Target: a band gap of 1.03 eV for Al2Ga2InP5 (Imm2), within 0.05 eV. The biaxial strain in the (010) plane is varied. Runs use LDA in Quantum ESPRESSO. Runs are available only at -3.6, -2.4, -1.2 and 0 %.

At 0 %, the first run gives 1.31 eV.

The first run sat at an extreme setting and came out too high. That leaves settings on one side only. -1.2 % is next. It gives 1.19 eV.

A straight line through the two latest runs meets the target at about -2.8 %. At -2.4 %, the nearest setting, the run gives 0.94 eV.

Neither -2.4 % nor -1.2 % gives a result within the tolerance, though 1.03 eV lies between the two. The best available is -2.4 %, which gives 0.94 eV. Interpolating linearly gives about -2.0 % for the target.

All runs are listed below in the order in which they were made.

```json
[
  {"strain (%)": 0, "band gap (eV)": 1.31},
  {"strain (%)": -1.2, "band gap (eV)": 1.19},
  {"strain (%)": -2.4, "band gap (eV)": 0.94}
]
```